Which of the crystals of space group C2/c meets a set minimum direct gap

The target was a minimum direct gap of 6.09 eV, within 0.20 eV, among 11 crystals of space group C2/c. Calculations used r2SCAN in GPAW 26.7.0, one candidate at a time. Earlier calculations had already given the formation energy for every candidate. These values are shown in the table.

| candidate | formation energy (eV/atom) |
|---|---|
| CsGaS2 | −1.2703 |
| Al2Si2O7 | −3.0858 |
| MgZnSi2O6 | −2.7204 |
| PtP2 | −0.6710 |
| PdP2 | −0.4930 |
| NiP2 | −0.4119 |
| SiGe2 | 0.0108 |
| CaC2 | −0.2059 |
| Hf2N2O | −2.4015 |
| MgTi2ZnO6 | −2.8278 |
| Cd2P3I | −0.3700 |

Among crystals of space group C2/c, a higher formation energy had mostly gone with a smaller minimum direct gap in earlier results. The search used this as a guide, within crystals of space group C2/c only. Candidate 1, MgZnSi2O6, gave a minimum direct gap of 4.90 eV. Since the value fell short of the target, Al2Si2O7 was chosen for its lower formation energy of −3.0858 eV/atom. Its result was 6.16 eV. With this result inside the tolerance, the crystal was identified and no further candidates were examined. The search used two runs.